The search covers 12 crystals of four elements, and ends when a candidate with an effective electron mass of 0.43 mₑ, within 0.01 mₑ, is found. Each HSE06 calculation is done in VASP 6.6.1.

The candidates and their band gap, taken from earlier calculations, are shown below.

```json
[
  {"candidate": "Al3CuAs2Te2 (P-4m2)", "band gap (eV)": 1.6},
  {"candidate": "ZnBeTeSe (I-4m2)", "band gap (eV)": 2.5},
  {"candidate": "LiAgB2S4 (I-4)", "band gap (eV)": 3.1},
  {"candidate": "Zn2SiSnP4 (I-4)", "band gap (eV)": 2.1},
  {"candidate": "AlGa3Ag4Se8 (C2)", "band gap (eV)": 1.6},
  {"candidate": "In2AgAsSe2 (I-4m2)", "band gap (eV)": 0.6},
  {"candidate": "Ga4Ge2SeS (I-4)", "band gap (eV)": 1.3},
  {"candidate": "Al3GaTe2S4 (Cm)", "band gap (eV)": 2.9},
  {"candidate": "GaAgHg2Se4 (I-42m)", "band gap (eV)": 0.6},
  {"candidate": "MgSnBiP (I2_12_12_1)", "band gap (eV)": 0.5},
  {"candidate": "ZnSiAsP (P-4)", "band gap (eV)": 1.9},
  {"candidate": "HfCd4SiO8 (P2/m)", "band gap (eV)": 2.7}
]
```

In earlier results for crystals of four elements, those with a larger band gap have mostly had a larger effective electron mass. This trend, which holds for crystals of four elements, is used to guide the choice. The first calculation, for GaAgHg2Se4, gives an effective electron mass of 0.05 mₑ. As the result is too low, the search moves to a larger band gap, choosing HfCd4SiO8 (2.7 eV). This gives 0.26 mₑ. This is too low, so a crystal with a larger band gap is tried next: LiAgB2S4, whose band gap is 3.1 eV. It gives 0.43 mₑ. The search is complete after three runs, as this is the crystal sought.